## Finding the pressure that gives WSiC2 (P3m1) a chosen density

The density of WSiC2 (P3m1) is to be brought to 8.555 g/cm³, within 0.030 g/cm³, by a suitable choice of pressure. The calculations use PET-OMat-S in UPET. Runs are possible at 0, 4, 8 and 16 GPa, and not at any setting in between.

At 0 GPa, the first run yields 8.400 g/cm³. It is known that pressure raises the density. As the value obtained so far is too low, the search moves to 4 GPa, and the result there is 8.549 g/cm³. The result lies within the tolerance, and the search stops here.